### Pressure as a means of setting the mean nearest-neighbour distance of BiPO4 (Cmcm)

At which pressure does the mean nearest-neighbour distance of BiPO4 (Cmcm) reach 1.6658 Å, within 0.0010 Å? This was determined by PET-OMAD-S calculations in UPET. The available settings are limited to 0, 3, 6 and 12 GPa.

The first run, at 0 GPa, gives 1.6924 Å.

So far the value is too high. It is known that pressure usually brings the atoms closer together. The search therefore continues with 6 GPa, and the result is 1.6785 Å.

The last two runs, joined by a straight line, point to approximately 11.5 GPa. At 12 GPa, the closest available setting, the value is 1.6661 Å.

This agrees with the target of 1.6658 Å within the tolerance, and the search ends after three runs.